At which share of Ru replaced by Mo does the volume per atom of IrRu3O8 (P2/m) reach 11.11 Å³, within 0.06 Å³? r2SCAN calculations in VASP answer this. Calculations are available only at the following settings: 0, 33.3, 66.7 and 100 %.

The run at 100 % comes first and gives 11.24 Å³.

A value that is too high at an extreme setting leaves one direction open. The search moves to 66.7 %, which gives 10.93 Å³.

The target of 11.11 Å³ falls between the results for 66.7 % and 100 %, which are neighbours among the available settings. Neither result is within the tolerance, so the search ends without a match. The nearest value, 11.24 Å³, comes from 100 %, and linear interpolation places the target at about 86 %.